Setting the volume per atom of TaCu3Te4 (P-43m) by varying the share of Te replaced by Se

At which share of Te replaced by Se does the volume per atom of TaCu3Te4 (P-43m) come to 25.2 Å³, within 0.2 Å³? This question is answered here with PBEsol calculations in GPAW 26.7.0. Only the settings 0, 25, 50, 75 and 100 % were available for the runs.

Starting at 50 %, the calculation returns 23.6 Å³.

Because the value is too low and the direction is not yet known, the next run was made at 0 %, and it gives 25.2 Å³.

Since this result lies within the tolerance, the search was complete after two runs.